Among crystals that contain oxygen, a crystal with the right band gap

Which of 12 crystals that contain oxygen has a band gap of 5.050 eV, within 0.200 eV? To find out, the band gap is calculated with BEEF-vdW in VASP 6.6.1, one candidate at a time.

The table below gathers the mean nearest-neighbour distance of each candidate, taken from earlier calculations.

| candidate | structure | mean nearest-neighbour distance (Å) |
|---|---|---|
| HfSn3O8 | I-42m | 2.04 |
| ScAuO2 | R-3m | 2.10 |
| LuSbO4 | I4_1/a | 1.99 |
| Y2TaN3O | Immm | 2.07 |
| BaAl2SnO6 | P4/mmm | 2.04 |
| HfSnO4 | I4_1/a | 2.03 |
| Ta2O5 | Cmmm | 1.95 |
| Zr3HfO8 | P1 | 2.09 |
| BaSrO4 | Cmmm | 1.92 |
| Y2Si2O7 | C2/m | 1.75 |
| BaNaTi2O6 | P4/mmm | 2.15 |
| SrSiO3 | cubic perovskite | 2.00 |

Earlier results for crystals that contain oxygen offer a useful guide: among them, a larger mean nearest-neighbour distance mostly goes with a smaller band gap. That pattern shapes the choice of which candidate to try.

The search starts with BaAl2SnO6, which gives 0.000 eV. Being too low, the result points towards a smaller mean nearest-neighbour distance, so BaSrO4 is tried next. Its mean nearest-neighbour distance is 1.92 Å, and it yields 2.997 eV. That is too low, so the next candidate should have a smaller mean nearest-neighbour distance: Y2Si2O7, with 1.75 Å. It gives 5.031 eV. With that, the target of 5.050 eV is met within the tolerance, and the search has found its crystal after three runs.